Selecting among crystals that contain oxygen by minimum direct gap

Calculations with PBE+D3(BJ) in CP2K are run on one candidate at a time to find which of 9 crystals that contain oxygen has a minimum direct gap of 5.93 eV, within 0.20 eV.

Values of the mean nearest-neighbour distance for all candidates, taken from earlier calculations, appear in the following table.

| candidate | mean nearest-neighbour distance (Å) |
|---|---|
| MgZn2O3 (P6_3mc) | 1.990 |
| SiGeO4 (I4_1md) | 1.796 |
| Mg5Sn2O7 (C2/m) | 2.083 |
| MgSiO3 (R-3) | 1.823 |
| Li2HIO (Pnma) | 1.689 |
| Li7AgO4 (P-43m) | 2.022 |
| SiO2 (Pna2_1) | 1.618 |
| ZnSn5O6 (Pmm2) | 2.180 |
| InAg7O4 (P2/m) | 2.110 |

Earlier results for crystals that contain oxygen show that those with a larger mean nearest-neighbour distance mostly have a smaller minimum direct gap, and this guided the choice of candidates.

1. The search starts with SiGeO4, whose minimum direct gap comes out at 2.59 eV.
2. Being below the target, this calls for a smaller mean nearest-neighbour distance. The next candidate is therefore SiO2, whose mean nearest-neighbour distance of 1.618 Å leads to 5.81 eV.

This crystal is therefore the one the search was looking for, found after two runs.